The share of Pb replaced by Zn at which the mean nearest-neighbour distance of PbSe (rock salt) reaches 2.8013 Å, within 0.0200 Å, is sought here by calculations with MACE-MPA-0 in MACE 0.3.16. The settings considered here are restricted to 0, 25, 50, 75 and 100 %.

Starting at 50 %, the calculation gives 2.9229 Å.

Since the value is too high and the direction of change is not yet known, a second calculation is carried out at 100 %, yielding 2.6793 Å.

A linear estimate from the last two runs places the target near 75 %. The closest setting available is 75 %, and it yields 2.8118 Å.

This lies within the tolerance, and the search was concluded after three runs.